We look among 13 crystals of space group Pm-3m for one with a transverse speed of sound of 1.769 km/s, within 0.100 km/s. The transverse speed of sound is calculated with SevenNet-0 in SevenNet 0.13.0, one candidate after another. The table below gives the mean atomic mass of each candidate, which is known beforehand.

| candidate | mean atomic mass (u) |
|---|---|
| Sb | 121.8 |
| SnPb3S4 | 108.6 |
| Zn4Te3Se | 90.4 |
| HfTa3C4 | 96.2 |
| Zr3VC4 | 46.6 |
| Na3AuO | 56.4 |
| Pd3RuSi8 | 53.8 |
| In8Ag3Au | 119.9 |
| Sc3TiN4 | 29.8 |
| YGa3N4 | 44.3 |
| Mg3GaN | 31.3 |
| Sr4Te3Se | 101.5 |
| Te | 127.6 |

The search is guided by a trend seen in earlier results for crystals of space group Pm-3m, namely that those with a higher mean atomic mass mostly have a lower transverse speed of sound. Starting with YGa3N4, we obtain a transverse speed of sound of 3.981 km/s. This is too high, so the next candidate should have a higher mean atomic mass. We take SnPb3S4, with a mean atomic mass of 108.6 u, and obtain 1.808 km/s. This is close enough to the target of 1.769 km/s, so this is the crystal we set out to find.